**Selecting from crystals that contain tantalum by formation energy**

The task is to find, among 13 crystals that contain tantalum, one whose formation energy equals -2.416 eV/atom within 0.100 eV/atom. Calculations with MACE-MPA-0 in MACE are done one candidate at a time. The mean nearest-neighbour distance of each candidate is known from earlier calculations. The values are listed below.

```
candidate  structure  mean nearest-neighbour distance (Å)
TaPdSi         P-62m                                 2.50
ScTaO4        I4_1/a                                 1.95
TaAlN2           P-6                                 2.08
TiTaN2O         Fmmm                                 2.03
Ta6As5P        P-62m                                 2.58
TaBiO4          Cmmm                                 2.06
TiTa2SiC2      P-3m1                                 2.27
TiTaMo2         Cmm2                                 2.69
ZrTaNb2W2       Pmma                                 2.83
LiTaSe3          R3c                                 2.52
Sr2ScTaO6     P4/mmm                                 2.15
YTaCu2Si4       P4mm                                 2.53
TaBiO4          P2/c                                 2.02
```

The choice is guided by a trend. For crystals that contain tantalum, those with a larger mean nearest-neighbour distance mostly show a higher formation energy.

1. The starting candidate is TiTaN2O. The value obtained is -1.361 eV/atom.
2. Too high. We move to a smaller mean nearest-neighbour distance and select ScTaO4, with 1.95 Å. There the value is -3.290 eV/atom.
3. The last two results define a straight line. It reaches the target at a mean nearest-neighbour distance of about 1.99 Å. Among those left, TaBiO4 (P2/c) is closest, at 2.02 Å, and gives -2.410 eV/atom.

With this result the target is met. The search ends here.